Screening of crystals of space group P6_3/mmc by elastic constant C13

To find an elastic constant C13 of 42.9 GPa within 4.0 GPa among 9 crystals of space group P6_3/mmc, the candidates are calculated one by one with PBEsol in VASP. Earlier calculations give the volume per atom of each candidate, listed in the following table.

```
candidate  volume per atom (Å³)
Mg3In                     22.04
SrCuN                     14.82
YAuO2                     16.17
KNa2                      46.69
RbLiS                     24.38
AlInO3                    10.93
YCuO2                     15.07
KCuTe                     27.97
NaAuTe                    26.06
```

For crystals of space group P6_3/mmc, earlier results indicate that the volume per atom and the elastic constant C13 mostly move in opposite directions: a larger volume per atom tends to accompany a smaller value of elastic constant C13. The choice of candidates follows this. Starting with AlInO3, the elastic constant C13 is found to be 138.6 GPa. This result is too high, so the next candidate has a larger volume per atom: NaAuTe, with 26.06 Å³. It gives 12.6 GPa. A linear estimate from the last two results puts the target near a volume per atom of 22.42 Å³. The nearest remaining candidate is Mg3In (22.04 Å³), which yields 31.1 GPa. From a linear estimate, the target corresponds to a volume per atom of about 19.48 Å³. The search continues with YAuO2, whose volume per atom of 16.17 Å³ is nearest, and obtains 100.6 GPa. Taken together with the rule that guided the search, the results so far place the volume per atom of the wanted crystal between 16.17 Å³ and 22.04 Å³. None of the untried candidates has a volume per atom in that interval, so the search ends here after four runs. The closest result was that of Mg3In, at 31.1 GPa.